Goal: find, among 9 crystals that contain niobium, a crystal whose density is within 0.2 g/cm³ of 4.5 g/cm³. The density of each candidate is calculated separately with r2SCAN in VASP. Already available is the mean atomic mass of every candidate, as shown below.

```
candidate       structure  mean atomic mass (u)
NbS           zinc blende                 62.48
TaNbW2C2N2           Pmm2                 86.70
Ta2Nb2N5               Cm                 68.64
HfNbAlN3            P-3m1                 56.73
TiTa3Nb2C3             Cm                 90.28
Ta4Nb2O15              Cm                 54.74
NbGaCS                R3m                 51.68
TaNbO5               Cmmm                 50.55
Hf2TiNb2C2N3         Imm2                 65.67
```

Within crystals that contain niobium, earlier results link a higher mean atomic mass to a higher density in most cases. Candidates are chosen with this in mind.

First, NbGaCS is calculated. Its density is 6.2 g/cm³. Too high. Next is TaNbO5, whose mean atomic mass is lower at 50.55 u. Result: 4.5 g/cm³. This value matches the target of 4.5 g/cm³ within the tolerance, so the search ends with this crystal.